Which of these 12 crystals that contain oxygen has a minimum direct gap of 8.533 eV, within 0.300 eV? The minimum direct gap is calculated with DSH in VASP 6.6.1, one candidate at a time. Each crystal structure had first been relaxed with HSE06, and these calculations build on that. The mean atomic mass of each candidate is already known and listed below.

```
candidate,mean atomic mass (u)
TiSiO4 (F-43m),23
GaAgO2 (R-3m),52
Li6PBrO5 (F-43m),18
Ba2ZrO4 (I4/mmm),61
SrPbO2 (P-3m1),82
LaInAu2O4 (C2/m),89
SiGe2SnO8 (Immm),35
Ba2SnO4 (I4/mmm),65
SiO2 (C222_1),20
ZrO2 (P4_2/nmc),41
SiSnPb2O8 (Immm),57
SiO2 (P6_3/mmc),20
```

For crystals that contain oxygen, earlier results point to a simple pattern: the mean atomic mass and the minimum direct gap tend to move in opposite directions. A higher mean atomic mass mostly means a smaller minimum direct gap, and the choice follows from that.

First up is SiO2 (C222_1), with a result of 10.638 eV. Since the result is above the target, a crystal with a higher mean atomic mass comes next. SiGe2SnO8, at 35 u, gives 5.596 eV. Drawing a straight line through the two latest results, the target should lie near a mean atomic mass of 26 u. The closest remaining candidate is TiSiO4 (23 u), which yields 9.452 eV. After three runs, the search ends without a match. The results so far and the rule that guided the search point to a mean atomic mass between 23 u and 35 u, but none of the untried candidates falls in that range. The closest result was that of TiSiO4, at 9.452 eV.